# Setting the band gap of Ga3AlAs4 (P-43m) by adjusting the share of Ga replaced by In

At which share of Ga replaced by In does the band gap of Ga3AlAs4 (P-43m) come to 0.69 eV, within 0.02 eV? This is determined here with r2SCAN calculations carried out in VASP 6.6.1. For this question, the available settings are 0, 33.3, 66.7 and 100 %. Runs at any setting in between cannot be made.

At 66.7 %, the first run gives a value of 0.73 eV. The result so far is too high, but with only one point the direction of change is not yet known. A second run at 33.3 % gives 0.93 eV.

The direction of the last step was wrong, and so the next setting is taken on the other side. At 100 %, the calculation gives 0.69 eV. With this result the target of 0.69 eV is met within the tolerance, and the search ends.

All runs described in this section appear in the following table, listed in the sequence in which they were made.

| share replaced (%) | band gap (eV) |
|---|---|
| 66.7 | 0.73 |
| 33.3 | 0.93 |
| 100 | 0.69 |